### Bi2Te3 (single layer): finding the biaxial strain in its plane that gives the wanted electron affinity

For Bi2Te3 (single layer), which biaxial strain in its plane gives an electron affinity of 4.51 eV? A result within 0.02 eV counts. We find out with HSE06+D4 in the unnamed plane-wave code. The crystal structures were relaxed beforehand with a different method, PBE. The calculations can be done at 0, +0.75, +1.5 and +2.25 %. No other settings are available.

The first run, at 0 %, gives 4.40 eV. Since the first setting was at the end of the list and gave a value that is too low, the remaining settings all lie on one side. We take +1.5 %. The result is 4.62 eV. A straight line through the last two points meets the target at roughly +0.75 %. So we try +0.75 % next. The result is 4.51 eV. This is close enough to the target of 4.51 eV, and we stop after three runs.